Shear modulus as a selection criterion for crystals of space group P-6m2 that contain silicon

Among 11 crystals of space group P-6m2 that contain silicon we look for a crystal whose shear modulus is 35 GPa to within 3 GPa. Each candidate is calculated separately with PET-OMat-S, using UPET. Earlier calculations have already determined the mean nearest-neighbour distance of each candidate. These values are listed here.

| candidate | mean nearest-neighbour distance (Å) |
|---|---|
| Fe6Si3GeSn2 | 2.4195 |
| Ca3SiTe | 3.1163 |
| NaLaNi4Si2 | 2.4815 |
| SiGe | 2.4179 |
| PdIr4Si | 2.5535 |
| NaYNi4Si2 | 2.4567 |
| BaScSiH | 2.5384 |
| MgCo6Si5Ge | 2.3658 |
| ZrCo6SiGe5 | 2.4286 |
| NaScNi4Si2 | 2.4415 |
| Lu2NiSi3 | 2.5235 |

For crystals of space group P-6m2 that contain silicon, earlier results suggest that a larger mean nearest-neighbour distance usually comes with a lower shear modulus, so the choice follows that trend.

The search begins with MgCo6Si5Ge, and the result is 101 GPa. This is too high, so a crystal with a larger mean nearest-neighbour distance is taken next: Ca3SiTe, with 3.1163 Å. It gives 14 GPa. The value is too low. Moving to a smaller mean nearest-neighbour distance, we calculate PdIr4Si, whose mean nearest-neighbour distance is 2.5535 Å, and obtain 34 GPa. Since this value is within the tolerance of the target, the crystal is the one sought, found after three runs.